The share of Mg replaced by Sc that gives MgB2 (P6/mmm) a chosen Poisson's ratio

At what share of Mg replaced by Sc does the Poisson's ratio of MgB2 (P6/mmm) come to 0.135, within a tolerance of 0.003? Calculations with PBEsol in VASP are used to find out. Calculations for this entry are available only at 0, 25, 50, 75 and 100 %.

The search begins at 50 %, where the result is 0.143.

That is above the target, but one run alone does not reveal the direction to take. A second run at 25 % yields 0.161.

This went the wrong way. At 75 %, on the other side, the result is 0.134.

The value is close enough to the target of 0.135, which ends the search after three runs.